The question was at which pressure the lattice parameter a of Na2SnPbO4 (P-6m2) reached 3.878 Å, within 0.008 Å. We answered it with PBE calculations in VASP 6.6.1. The answer had to come from runs at 0, 2.5, 5 and 10 GPa. Those were the only settings allowed.

The first run was at 0 GPa. It gave 4.032 Å. The current value was too high. The next step followed from the fact that pressure usually shortens the lattice parameters. We chose 5 GPa. It gave 3.947 Å.

A linear estimate put the target at about 9.1 GPa. The next run used 10 GPa, the nearest setting. Result: 3.881 Å. The result was close enough to the target of 3.878 Å. The search ended after three runs.